One at a time, candidates from 11 crystals of space group I4/mmm are calculated with PBEsol in the unnamed code, until one shows an elastic constant C13 of 136.84 GPa within 5.00 GPa.

The following values of formation energy come from earlier calculations on the candidates.

```json
[
  {"candidate": "Ag3Pt", "formation energy (eV/atom)": 0.020},
  {"candidate": "V7Fe", "formation energy (eV/atom)": -0.109},
  {"candidate": "InAuSn", "formation energy (eV/atom)": -0.096},
  {"candidate": "Zr3RuN4", "formation energy (eV/atom)": -1.320},
  {"candidate": "CuPt8", "formation energy (eV/atom)": -0.045},
  {"candidate": "MnFe2Pt5", "formation energy (eV/atom)": -0.183},
  {"candidate": "Ti2AlCu", "formation energy (eV/atom)": -0.257},
  {"candidate": "RbS2", "formation energy (eV/atom)": -0.536},
  {"candidate": "Zr3HfN4", "formation energy (eV/atom)": -1.923},
  {"candidate": "Sr2Ti2P2OF2", "formation energy (eV/atom)": -2.462},
  {"candidate": "HfRu2Si2", "formation energy (eV/atom)": -0.760}
]
```

Earlier results for crystals of space group I4/mmm show that those with a higher formation energy mostly have a higher elastic constant C13. This guides the choice of the next candidate. For the first candidate, Ti2AlCu, the result is 117.13 GPa. The value falls short of the target. Next is Ag3Pt, which has a higher formation energy (0.020 eV/atom), and it gives 139.93 GPa. This is the crystal the search was looking for, found after two runs.